# Target minimum direct gap among crystals of four elements

A minimum direct gap of 1.7 eV, within 0.1 eV, is looked for among 9 crystals of four elements. Candidates are calculated singly with PBEsol+U in Quantum ESPRESSO. The candidates are listed with their known mean atomic mass.

```
candidate,mean atomic mass (u)
AlIn2Cu3O6 (P-3m1),45.3
LaTi2TaO8 (I-4m2),45.3
MgZnSeS (P3m1),50.2
GaIn2Cu3O6 (P-3m1),48.8
LaTaGe2O8 (I-4m2),49.4
Al3CuAs2Se2 (P-4m2),56.5
Zn2BeSeS2 (P3m1),47.1
AlCdSbSe (R3m),85.0
Al3AuAs2Se2 (P-4m2),73.2
```

Earlier results for crystals of four elements show that those with a higher mean atomic mass mostly have a smaller minimum direct gap. This was used to guide the choice of candidates.

1. For LaTi2TaO8, the first candidate, a minimum direct gap of 2.8 eV is calculated.
2. Since the value is too high, a higher mean atomic mass is looked for. Al3CuAs2Se2 (56.5 u) is chosen and gives 1.2 eV.
3. Following a straight line through the last two results, a mean atomic mass of about 53.0 u should fit. MgZnSeS, with 50.2 u, is the nearest remaining and gives 1.7 eV.

The target of 1.7 eV is met within the tolerance, so this crystal is the one that was looked for.